For W3MoTe4Se4 (Pm), the share of Te replaced by S is varied until the lattice parameter b comes within 0.01 Å of 3.39 Å. All runs use PBE+D3(BJ) in GPAW 26.7.0. Calculations can be run at 0, 25, 50, 75 and 100 % and at no other settings.

The search starts at 100 %. The result there is 3.21 Å. The first run sat at the edge of the available settings. It came out too low. Settings on only one side are left to try. The run with 50 % gives 3.30 Å. Still short of the target, though the last step helped. The search goes on to 0 %. There the value is 3.39 Å. This is within the tolerance of the target. The search ends.

Each run from the text above appears in the following table. Rows follow the order of the runs.

| share replaced (%) | b (Å) |
|---|---|
| 100 | 3.21 |
| 50 | 3.30 |
| 0 | 3.39 |